# Searching among crystals of four elements for a given band gap

The task is to find, among 10 crystals of four elements, a crystal whose band gap is 1.91 eV to within 0.20 eV. Each candidate is calculated in turn with r2SCAN, using VASP.

For each candidate we already know the mean atomic mass, as listed below.

```
candidate    structure  mean atomic mass (u)
BaCaZr2O6        Fm-3m                    46
Y2ZrSiO7            Cm                    37
Ca3ZrSn2O9        Cmmm                    40
Hf2GeSnO8           Cm                    56
Cs4MnNi3F12       R-3m                    50
Al2InAs2P         P3m1                    58
Cd3BiAs2P        P-6m2                   104
CdCu2SnO4        P-3m1                    53
GaIn3Sb3As        Amm2                   107
CdAg2SnSe4        Aem2                    95
```

We can guide the search with a trend seen in earlier results for crystals of four elements: where the mean atomic mass is higher, the band gap is mostly smaller.

We begin the search with Ca3ZrSn2O9, obtaining a band gap of 3.55 eV. Too high. A crystal with a higher mean atomic mass should bring us closer, so we try Al2InAs2P with 58 u, which gives 1.82 eV. With this result the search is over, because this crystal is the one being sought.